## Finding the thickness of a film with (010) faces that gives MgZn2CdS4 (Cm) a set band gap

The task is to set the thickness of a film with (010) faces so that the band gap of MgZn2CdS4 (Cm) is 3.66 eV, give or take 0.01 eV. We use HSE06 calculations in VASP. The crystal structures were relaxed with r2SCAN before these calculations. The runs are limited to 3.9, 5.9, 7.8 and 9.8 Å.

We begin with a run at 9.8 Å. It gives 3.56 eV. The search started at one end of the range, and the result was too low. That leaves only the settings on one side. I chose 7.8 Å for the next run. The result was 3.64 eV.

The last step went the right way, but not far enough. So we go further, to 3.9 Å. This gives 4.07 eV. Since the target is between the values at 3.9 Å and 7.8 Å, we run at 5.9 Å. This gives 3.66 eV. This result is within the tolerance. The search took four runs in total.